The aim is to find the biaxial strain in the (010) plane at which the volume per atom of Ti4Al3Ga (Pmmm) reaches 16.21 Å³, to within 0.02 Å³. Calculations with PBE in the unnamed code are used for this. Only the following settings can be calculated: 0, +0.5, +1 and +1.5 %.

At 0 %, the first result is 16.10 Å³. +0.5 % is chosen next because the value is too low and stretching a crystal usually gives it more volume. It gives 16.21 Å³. That is close enough to 16.21 Å³, and the search finishes here.